The strain along [001] under uniaxial stress at which the band gap of SiO2 (rutile) reaches 7.54 eV, within 0.04 eV, is sought by calculations with TASK in GPAW. The crystal structures had been relaxed beforehand with PBE. Runs are possible only at the following settings: -3, -1.5, 0, +1.5 and +3 %.

The first run, at -3 %, gives 7.83 eV. The first run was made at one end of the available settings, and its value was too high. Only settings on one side remain, so 0 % was run next. It gave 7.42 eV. A straight-line estimate through the last two points gives about -0.9 %. The nearest available setting is -1.5 %, and it yields 7.63 eV. The search ends without a setting being found. The results for -1.5 % and 0 %, which are neighbours among the available settings, enclose 7.54 eV, yet both lie outside the tolerance. -1.5 % comes closest, at 7.63 eV. By linear interpolation, 7.54 eV would be reached at about -0.9 %.